The share of Sr replaced by Ba at which Sr3CdSiGe4 (Cm) reaches a chosen lattice parameter b

We look for the share of Sr replaced by Ba that brings the lattice parameter b of Sr3CdSiGe4 (Cm) to 4.3400 Å, allowing a deviation of 0.0070 Å. Each run uses PBEsol in VASP. Keep in mind that the crystal can be computed at 0, 33.3, 66.7 and 100 % only.

Starting at 33.3 %, we obtain 4.3266 Å. The value is below the target. With only one run, the direction is not yet known, so we try 0 % as well and obtain 4.2783 Å.

The last step went the wrong way, so the next run is at 66.7 %, on the other side. It gives 4.3436 Å. That result is close enough to 4.3400 Å, and the search stops after three runs. For exactly 4.3400 Å, interpolation between the runs gives a setting of about 59.6 %.

Every calculation mentioned above appears in the table below, listed in the order it was run.

```
share replaced (%)   b (Å)
33.3                4.3266
0                   4.2783
66.7                4.3436
```